The aim is to find the biaxial strain in the (100) plane at which Si2SnO6 (C222) attains a volume per atom of 17.00 Å³, to within 0.04 Å³. Calculations with MACE-MPA-0 in MACE provide the answer. We restrict the runs to -1.5, 0, +1.5 and +3 %, and no intermediate settings are computed.

The first run, at 0 %, gives 16.49 Å³. The search now has a value that is too low. Because stretching a crystal usually gives it more volume, it turns to +1.5 %, and this run produces 16.76 Å³. A linear estimate places the target at about +2.8 %. Taking the nearest available setting, +3 %, we obtain 17.02 Å³. This is within the tolerance of the target value, so the search ends.

The runs discussed above appear in order in the following table.

```
strain (%)  volume per atom (Å³)
0                          16.49
1.5                        16.76
3                          17.02
```